It was to be found at which strain along [110] under uniaxial stress the mean nearest-neighbour distance of K2SnCl6 (Fm-3m) comes to 2.679 Å, within 0.001 Å. For this, calculations were run with PBEsol in SIESTA 5.4.2. No runs can be made at settings other than -2.25, -1.5, -0.75 and 0 %.

A first run was made at −2.25 % and gave 2.668 Å. So far the value is too low. The next setting, −1.5 %, was picked on the side indicated by the fact that stretching a crystal usually moves its atoms apart, and it gave 2.675 Å. A linear estimate from the last two runs puts the target at about −1.07 %, so the nearest setting available, −0.75 %, was used next. It gave 2.681 Å. The target of 2.679 Å could not be met within the tolerance. It falls between the results for −1.5 % and −0.75 %, two neighbouring settings, and of these −0.75 % is closer, with 2.681 Å. Interpolating linearly between the two results places the target at about −1.00 %.

For reference, the runs are collected in the table below, in order of execution.

```
strain (%),mean nearest-neighbour distance (Å)
-2.25,2.668
-1.5,2.675
-0.75,2.681
```